The minimum direct gap of CsO (Immm) is to be brought to 2.147 eV, within 0.008 eV, by adjusting the biaxial strain in the (001) plane. Each run is an r2SCAN calculation in VASP. Results can be obtained at -1.2, 0, +1.2 and +2.4 % and at no other setting.

A first run at 0 % gives 2.203 eV. The value exceeds the target. As one run does not reveal the direction, +1.2 % is tried next, giving 2.150 eV. This falls within the tolerance of the target, so the search ends.